**Al2O3 (R-3c): setting the minimum direct gap by biaxial strain in the (0001) plane**

This brief seeks the biaxial strain in the (0001) plane that brings the minimum direct gap of Al2O3 (R-3c) to 8.531 eV within 0.040 eV, using G0W0@PBE in VASP. The geometries used were relaxed with PBE in advance. The available settings are limited to -3.6, -2.4, -1.2 and 0 %.

First run: 9.062 eV at -2.4 %. This is too high, and one run does not show which way to move, so a second run is made at 0 %. It gives 8.511 eV.

The result is close enough to the target, and no further runs are needed. By interpolation between the runs, the setting for exactly 8.531 eV is about -0.09 %.